Our task concerns KI (rock salt). We look for the pressure at which its minimum direct gap is 4.70 eV, within 0.05 eV. The calculations use r2SCAN and run in VASP. Keep in mind that only a few settings are available. They are 0, 1.5, 3 and 4.5 GPa.

Our starting point is 4.5 GPa. There the calculation gives 5.21 eV. The first run sat at one end of the range of settings, and its result came out too high. That leaves settings on one side only. The next run, at 3 GPa, gives 5.04 eV. A linear estimate from the last two runs points to about 0.0 GPa. We cannot use that exact value. The closest setting is 0 GPa, and it gives 4.58 eV. The results at 0 GPa and 3 GPa bracket the target. We choose 1.5 GPa, a setting between the two. The result is 4.84 eV. No setting hits the target this time. The neighbours 0 GPa and 1.5 GPa give results on either side of 4.70 eV. Neither is within the tolerance. The nearer one is 0 GPa, at 4.58 eV. If we join the two results with a straight line, it reaches the target at about 0.7 GPa.